**Finding a chosen defect formation energy in one of the carbon vacancies in crystals that contain nitrogen**

Search over 13 carbon vacancies in crystals that contain nitrogen. Target defect formation energy: 1.2 eV within 0.1 eV. Each candidate is a separate PBEsol calculation in VASP.

For each candidate, the maximum shift of a host atom is already known from earlier calculations. The values are:

```
candidate  crystal structure                                      defect  max. shift of a host atom (Å)
Hf2NbCN2                P3m1                 C vacancy, cell of 23 atoms                           0.08
Nb2CN                   R-3m                 C vacancy, cell of 27 atoms                           0.04
Zr4CN                   Cmmm                 C vacancy, cell of 23 atoms                           0.05
In4CN3                 Pm-3m                 C vacancy, cell of 31 atoms                           0.11
Nb3CN2                 P-6m2                 C vacancy, cell of 23 atoms                           0.03
Ti2NbCN2                P3m1                 C vacancy, cell of 23 atoms                           0.07
HfTi2CN2               P-3m1                 C vacancy, cell of 23 atoms                           0.10
Ta3Nb2CN4               P3m1                 C vacancy, cell of 39 atoms                           0.03
Ti2CN                   R-3m                 C vacancy, cell of 27 atoms                           0.11
HfTi3C2N2               Pmm2  C vacancy (next to 6 Ti), cell of 31 atoms                           0.15
ZrHf7C4N4               Fmm2   C vacancy (site 1 of 2), cell of 31 atoms                           0.09
Nb4CN3                 P-3m1                 C vacancy, cell of 31 atoms                           0.04
Hf3C2N                I4/mmm                 C vacancy, cell of 29 atoms                           0.11
```

Among carbon vacancies in crystals that contain nitrogen, a larger maximum shift of a host atom mostly goes with a lower defect formation energy. This is known from earlier results. The search uses it to pick candidates.

1. The search starts with the C vacancy in Zr4CN, which gives 2.4 eV.
2. Too high. So the next pick has a larger maximum shift of a host atom. The C vacancy in Hf2NbCN2, with 0.08 Å, gives 1.6 eV.
3. Linear estimate: maximum shift of a host atom about 0.10 Å. Closest left: the C vacancy in HfTi2CN2, at 0.10 Å. Value: 1.2 eV.

This is the crystal the search was for. The search ends.